### A search over biaxial strain in the (001) plane for the wanted volume per atom of TaSiSnC (Pmm2)

The goal is a volume per atom of 16.318 Å³ for TaSiSnC (Pmm2), within 0.030 Å³. We look for the biaxial strain in the (001) plane that gives it. The runs use PBEsol in VASP 6.6.1. Nothing between the listed points is computed. The available settings are -2.4, -1.6, -0.8 and 0 %.

We start at 0 %. The result is 16.505 Å³. Right now we are too high. From physics, stretching a crystal usually gives it more volume. So the next run should use -0.8 %. That run gives 16.311 Å³. This meets the target 16.318 Å³ within the tolerance. No more runs are needed.